We searched for the share of As replaced by P at which the lattice parameter a of AlAs (zinc blende) equals 5.521 Å to within 0.010 Å. All runs used PET-OMAD-S as implemented in UPET 0.3.1. Only the settings 0, 25, 50, 75 and 100 % can be computed.

A first calculation at 25 % yielded 5.625 Å.

Since one run alone gives no direction and the value was too high, a second run followed at 50 %. It yielded 5.572 Å.

The last two runs define a straight line that meets the target at roughly 74 %. The nearest setting we could use was 75 %, and it gave 5.521 Å.

This meets the tolerance. In total, the search required three runs.